### Target density in crystals of space group Fdd2

The density of 15 crystals of space group Fdd2 is calculated one by one with PBEsol (VASP) until one reaches 5.42 g/cm³ within 0.30 g/cm³. Table of candidates with mean atomic mass, known in advance:

```
candidate,mean atomic mass (u)
ZrHfN2,74
Sr3Sb4,107
TiSiGe,50
BaTeF6,47
AlGaRu,66
Ba2AlPd2,103
CaSbBr,81
ZrP2S6,38
WSiGe,95
TiWSn4,118
Ca3P4,35
Sc2O3,28
Au2S3,98
Au2GeS3,94
Ag2O3,53
```

Among crystals of space group Fdd2, those with a higher mean atomic mass have mostly had a higher density in earlier results, so the search uses mean atomic mass as a guide.

Began with ZrP2S6, which gives 2.32 g/cm³.

Below target, so higher mean atomic mass next: ZrHfN2, mean atomic mass 74 u, gives 10.68 g/cm³.

Estimate by straight line: mean atomic mass ≈ 51 u. Next TiSiGe (50 u): 5.62 g/cm³.

This is the crystal sought. Search closed.